The question was which of 9 crystals of two elements has a minimum direct gap of 5.358 eV, within 0.100 eV. The minimum direct gap was calculated with LDA in GPAW, for one candidate at a time. The calculations were done on structures that had previously been relaxed with PBEsol. Below, each candidate is given with its mean atomic mass, which was known in advance.

```
candidate,structure,mean atomic mass (u)
K2S,antifluorite,36.75
Si3Sn,R3,50.74
ZnF2,P3_121,34.46
TiS2,I-42d,37.33
SiO2,P4_2/mnm,20.03
Si5Sn,I-4m2,43.19
ZrSe2,Pca2_1,83.06
ZrS2,Pca2_1,51.78
TiO2,C2/m,26.62
```

Earlier results for crystals of two elements show that those with a higher mean atomic mass mostly have a smaller minimum direct gap, and this was used to guide the choice of candidates. The first candidate taken was ZnF2, and its minimum direct gap came out as 3.582 eV. To bring the result up, SiO2 was taken next, as its mean atomic mass of 20.03 u is lower. It gave 5.372 eV. This agrees with the target of 5.358 eV within the tolerance, and the search was concluded with this crystal. In total, two runs were made.